### Search over pressure for a chosen volume per atom of SiS2 (I-42d)

I want the pressure that brings the volume per atom of SiS2 (I-42d) to 21.242 Å³, within 0.200 Å³, and I find it through PET-MAD-S 1.6 calculations in UPET. The workflow only runs at a fixed set of settings, so I can choose among 0, 1.5, 3 and 6 GPa and no other values.

I start at 0 GPa, which gives 22.355 Å³.

So far the result has been too high. Pressure lowers the volume per atom, which is why I chose 1.5 GPa for the next run. The result was 21.337 Å³.

This result is close enough to the target of 21.242 Å³, and I end the search after two runs.